### Strain along [0001] under uniaxial stress that gives AlAgS2 (P3m1) the wanted minimum direct gap

For AlAgS2 (P3m1), the minimum direct gap depends on the strain along [0001] under uniaxial stress. This search finds the strain along [0001] under uniaxial stress that gives a minimum direct gap of 1.792 eV, within 0.010 eV. The calculations are done with PBEsol in Quantum ESPRESSO. Runs are possible only at the following settings: -0.75, 0, +0.75 and +1.5 %.

At +1.5 %, the first run gives 1.700 eV. With 0 %, the second run gives 1.873 eV. It is chosen because the first run, made at the end of the range, gave a value that is too low. Only one side of the range was left to search. A straight line through the last two runs reaches the target at about +0.70 %. The nearest available setting is +0.75 %. The run at +0.75 % gives 1.790 eV. The result matches the target of 1.792 eV within the tolerance. No further runs are needed.